Biaxial strain in the (001) plane required for a target density in Ni2Pd3PtSi3 (Amm2)

For Ni2Pd3PtSi3 (Amm2), the biaxial strain in the (001) plane giving a density of 10.06 g/cm³, within 0.01 g/cm³, is located through PBEsol calculations in Quantum ESPRESSO 7.5. The answer must come from runs at -0.75, 0, +0.75 and +1.5 %, since these are the only settings that can be computed.

A first calculation at +0.75 % yields 10.12 g/cm³.

The current value is too high, and stretching a crystal usually lowers its density. The search therefore moves to +1.5 %. The result there is 10.06 g/cm³. That meets the target within the tolerance. The search stops here after two runs.